For WSe2 (P6_3/mmc), we search for the pressure that gives a density of 9.99 g/cm³ within 0.04 g/cm³. The calculations use PBE+D3(BJ) in VASP 6.6.1. The available settings are 0, 1.5, 3 and 6 GPa, and no others.

The first run, at 0 GPa, gives 9.52 g/cm³. The value so far is too low. Since pressure raises the density, the next run moves to 3 GPa, which gives 9.99 g/cm³. The value falls within the tolerance, and the search concludes here.